The aim of this experiment is to find the biaxial strain in the (0001) plane at which LaYO3 (P-3m1) has a density of 6.36 g/cm³, with a tolerance of 0.01 g/cm³. The runs use LDA in VASP. We can perform runs at 0, +1.2, +2.4 and +3.6 %, but at no other settings.

We begin at 0 %, which yields 6.44 g/cm³.

The present result is too high, and stretching a crystal usually lowers its density. This points to +2.4 % as the next setting. There the value comes out at 6.36 g/cm³. The deviation from the target is now within the tolerance. The search therefore ends after two runs.